**Matching a wanted longitudinal speed of sound with one of the crystals that contain hafnium**

The task: among 12 crystals that contain hafnium, find one with a longitudinal speed of sound of 6.290 km/s, within 0.100 km/s. Each candidate takes a PBEsol calculation in the unnamed code, run one after another.

We start from the volume per atom values of the candidates, which come from earlier calculations:

| candidate | volume per atom (Å³) |
|---|---|
| Cs4ZrHfI12 (R-3m) | 42.590 |
| HfTi2NbN4 (P-6m2) | 10.141 |
| Hf2TiNbN4 (I-4m2) | 10.717 |
| Zr3HfN4 (Cmmm) | 11.700 |
| LaHfN2 (R-3m) | 13.974 |
| HfNb2Mo3N6 (P-62m) | 10.411 |
| HfVMo2 (P2/m) | 15.876 |
| Hf2C (CdI2 type) | 16.074 |
| Zr3HfN4 (Pm-3m) | 11.694 |
| Hf2TiMoN4 (I4/mmm) | 10.556 |
| BaSrHfTiO6 (Pmm2) | 13.236 |
| HfO2 (P2_1/c) | 11.424 |

Earlier results show a rule for crystals that contain hafnium: if the volume per atom is larger, the longitudinal speed of sound is mostly lower. The choice follows this rule. The calculation for LaHfN2, the first candidate, gives 5.979 km/s. Since the value is too low, the next candidate has a smaller volume per atom: Zr3HfN4 (Pm-3m) with 11.694 Å³, giving 7.396 km/s. A straight line through the last two results puts the target at a volume per atom of about 13.474 Å³. Of the crystals left, BaSrHfTiO6 (13.236 Å³) comes nearest, and it gives 6.315 km/s. That is close enough to the target of 6.290 km/s, so this crystal is the answer.